Adjusting biaxial strain in the (0001) plane to reach a target mean nearest-neighbour distance in Sc2CS (P3m1)

Calculations at the PBE level in Quantum ESPRESSO 7.5 are used here to find at which biaxial strain in the (0001) plane the mean nearest-neighbour distance of Sc2CS (P3m1) equals 2.2044 Å, within 0.0005 Å. The available settings are -2.25, -1.5, -0.75 and 0 %, and runs at settings in between are not possible.

The search begins at 0 %, which gives 2.2104 Å. Our value at this stage is too high, and stretching a crystal usually moves its atoms apart. The next setting is therefore -0.75 %, with a result of 2.2075 Å. From the last two runs, a straight line puts the target at about -1.55 %. Closest to that is -1.5 %, with a result of 2.2045 Å. The search is complete after three runs, since the value meets the tolerance.